### Adjusting the pressure to obtain a chosen Fermi velocity for SnGeSiC (Pmm2)

This study searches for the pressure that brings the Fermi velocity of SnGeSiC (Pmm2) to 8.88 ×10⁵ m/s, to within 0.04 ×10⁵ m/s, using LDA calculations in GPAW. The calculations start from structures that had previously been relaxed with r2SCAN. Runs can be performed at 0, 4, 8, 12 and 16 GPa, and at no settings in between.

The first run, at 0 GPa, gives 8.22 ×10⁵ m/s. The opening run sat at one end of the available settings, and the value it produced was too low. The remaining candidates all lie on one side, so 8 GPa comes next. Its result is 8.75 ×10⁵ m/s. The result moved toward the target without reaching it, and we continue to 12 GPa, which yields 8.89 ×10⁵ m/s. This is within the tolerance of the target, so the search ends here. Interpolation between the calculated runs gives about 11.71 GPa as the setting for exactly 8.88 ×10⁵ m/s.